## Selecting from crystals that contain gallium by elastic constant C12

We have 12 crystals that contain gallium and want one with an elastic constant C12 of 48.39 GPa, within 4.00 GPa. The elastic constant C12 is calculated for one candidate at a time, with r2SCAN using the unnamed code. We begin with what is already known. Earlier calculations provide the mean nearest-neighbour distance for every candidate, and these values are collected here.

```
candidate   structure  mean nearest-neighbour distance (Å)
YAlGaInO6          R3                                 1.97
GaIn5SbN5        P3m1                                 2.16
GaIn3O6           R-3                                 2.04
GaBP2            P3m1                                 2.08
TiGa2Ag         P-6m2                                 2.77
Ga4Sb3P         P-43m                                 2.51
ScAl3Ga2N6       P3m1                                 1.92
Ga6SbAs5         P3m1                                 2.46
Y2ScGaN4         R-3m                                 2.29
BaAlGa          P-6m2                                 2.94
GaInAg2Se4        I-4                                 2.50
AgGaS2           P3m1                                 2.44
```

Earlier results for crystals that contain gallium show that those with a larger mean nearest-neighbour distance mostly have a lower elastic constant C12, and this guides the choice of candidates.

1. First we calculate AgGaS2 and obtain 66.21 GPa.
2. This is above the target. A larger mean nearest-neighbour distance should help. Ga4Sb3P has a mean nearest-neighbour distance of 2.51 Å, and its result is 41.02 GPa.
3. A linear estimate from the two most recent results suggests a mean nearest-neighbour distance of roughly 2.49 Å. The closest candidate left is GaInAg2Se4, at 2.50 Å, which yields 47.67 GPa.

So the answer is GaInAg2Se4, with a value of 47.67 GPa. The search needed three runs.